Selecting a crystal with a set change in volume per atom from cadmium-doped crystals

Which of 12 cadmium-doped crystals has a change in volume per atom of 6.413 %, within 0.100 %? Candidates are calculated one at a time with SevenNet-0 in SevenNet 0.13.0.

The distance to the site's neighbours of every candidate is known from earlier calculations and is listed below.

\begin{tabular}{lrrr}
\hline
candidate & crystal structure & defect & mean distance to neighbours (Å) \\
\hline
Mg2ZnSe2S & Cmc2\_1 & Cd-doped, cell of 48 atoms & 2.6082 \\
NaMnO2 & P2/c & Cd-doped, cell of 32 atoms & 2.3703 \\
Sc3GaN4 & Pmm2 & Cd-doped, cell of 32 atoms & 2.3203 \\
AlGa3P4 & R3m & Cd-doped, cell of 32 atoms & 2.5147 \\
AlCuO2 & R-3m & Cd-doped, cell of 28 atoms & 2.2424 \\
Al2Os & I4/mmm & Cd-doped, −1.6\% biaxial strain in the (001) plane, cell of 48 atoms & 2.8845 \\
AlGa2InO6 & R3 & Cd-doped, cell of 40 atoms & 2.2555 \\
ZnGeP2 & I-42d & Cd-doped, cell of 40 atoms & 2.5445 \\
GaAl3As4 & P-3m1 & Cd-doped, cell of 32 atoms & 2.8150 \\
AlGaAg2Se4 & I-4 & Cd-doped, cell of 32 atoms & 2.6491 \\
LiAgCl2 & C2/m & Cd-doped, cell of 32 atoms & 2.6605 \\
GaIn2Sb3 & Imm2 & Cd-doped, cell of 30 atoms & 2.8390 \\
\hline
\end{tabular}

Among cadmium-doped crystals, earlier results show that a larger distance to the site's neighbours mostly goes with a smaller change in volume per atom. This guides the choice of candidates.

Starting with Cd-doped NaMnO2, the result is 0.332 %. Since the value is too low, the next candidate is Cd-doped AlCuO2, whose distance to the site's neighbours is smaller (2.2424 Å). Result: 6.432 %. This is the crystal being looked for. The search ends after two runs.